Search over biaxial strain in the (0001) plane for a chosen volume per atom of Sc3AlInN5 (R3m)

The task is to find the biaxial strain in the (0001) plane at which the volume per atom of Sc3AlInN5 (R3m) reaches 11.25 Å³, within 0.03 Å³. Calculations with PBEsol in VASP 6.6.1 answer this. Calculations are available only at 0, +1, +2 and +3 %.

Run 1 is at 0 % and gives 10.90 Å³. A result that is too low calls for a change of setting. The change is chosen because stretching a crystal usually gives it more volume. +1 % is taken next. It yields 11.07 Å³. A linear estimate from the last two runs puts the target near +2.1 %. The closest setting that can be used is +2 %. The run there gives 11.24 Å³. The tolerance is met. The search took three runs in total.